Which of 10 films with (110) faces that contain phosphorus has an electron affinity of 4.373 eV, within 0.050 eV? We calculate the electron affinity for one candidate at a time, with PBEsol in the unnamed code.

Here is the band gap of each candidate, as known from earlier calculations.

| candidate | crystal structure | film | band gap (eV) |
|---|---|---|---|
| In5As3P2(110) | – | 11 Å, P at the surface | 0.653 |
| GaP(110) | zinc blende | 17.3 Å | 0.956 |
| Ga2AsP(110) | I-42d | 17.7 Å | 0.853 |
| In2AsP(110) | – | 9 Å, P at the surface | 0.888 |
| In2PN(110) | Pmc2_1 | 16.6 Å | 0.371 |
| Na2PS3(110) | C2/m | 11.1 Å | 2.801 |
| Be5Sn5Sb4P6(110) | – | 10 Å, Sb at the surface | 0.432 |
| Al3P2N(110) | – | 12 Å, N at the surface | 0.548 |
| BeSnP2(110) | – | 10 Å, P at the surface | 0.389 |
| GaInP2(110) | Pmn2_1 | 10.7 Å | 1.164 |

Among films with (110) faces that contain phosphorus, a larger band gap mostly goes with a smaller electron affinity, as earlier results show. This guides our next pick. Candidate one is GaInP2(110). The calculation gives 3.548 eV. Below the target. Next comes BeSnP2(110), with a smaller band gap of 0.389 eV. It gives 4.856 eV. We draw a straight line through the last two points. It predicts the target near a band gap of 0.675 eV. The closest remaining candidate is In5As3P2(110) (0.653 eV). Its result is 4.369 eV. So this crystal is the one we want. The search ends.